Calculations with r2SCAN in VASP determine at which biaxial strain in the (001) plane the maximum zone-centre phonon frequency without LO shift of CoSi2 (fluorite) reaches 378.37 cm⁻¹, to within 1.00 cm⁻¹. Calculations are available only at -3, -2, -1 and 0 %.

Starting at 0 %, the value is 350.49 cm⁻¹.

The opening run, at an extreme setting, gave too low a value. That leaves settings on a single side. Next is -2 %, with a result of 365.81 cm⁻¹.

Drawing a straight line through the last two points puts the target near -3.6 %. At -3 %, the nearest available setting, the value is 378.86 cm⁻¹.

This is within the tolerance, so the search ends.